The goal is a volume per atom of 19.74 Å³ for Si (diamond), with a tolerance of 0.02 Å³. We vary the strain along [111] under uniaxial stress and calculate each case with r2SCAN in VASP. Only a fixed set of settings can be run: -3, -2, -1 and 0 %.

The search begins at 0 %, and this run gives 20.12 Å³. Here the result is too high. Since stretching a crystal usually gives it more volume, we can tell where to look rather than guess. The next run uses -2 %, and it yields 19.86 Å³.

A linear estimate from the last two runs puts the target at about -2.9 %. The closest setting we can use is -3 %, and it gives 19.73 Å³. That value is near enough to the target, so we stop after three runs.

Here are all the runs from this text, set out in order. The first row is the first run made.

```
strain (%),volume per atom (Å³)
0,20.12
-2,19.86
-3,19.73
```